Mean nearest-neighbour distance of Al2S3 (P6_1) as a function of biaxial strain in the (0001) plane

Aim: find the biaxial strain in the (0001) plane at which Al2S3 (P6_1) has a mean nearest-neighbour distance of 2.2736 Å, within 0.0005 Å. Method: PBE, run in the unnamed code. No setting other than -1, 0, +1 and +2 % can be run.

The search begins at 0 %, which gives 2.2669 Å. The value so far is too low. Since stretching a crystal usually moves its atoms apart, the next setting is +1 %, on the side this points to. It gives 2.2702 Å. On a linear estimate the target lies at about +2.0 %. The nearest setting that can be used is +2 %. It gives 2.2734 Å. That meets the target of 2.2736 Å within the tolerance, so no further runs are needed.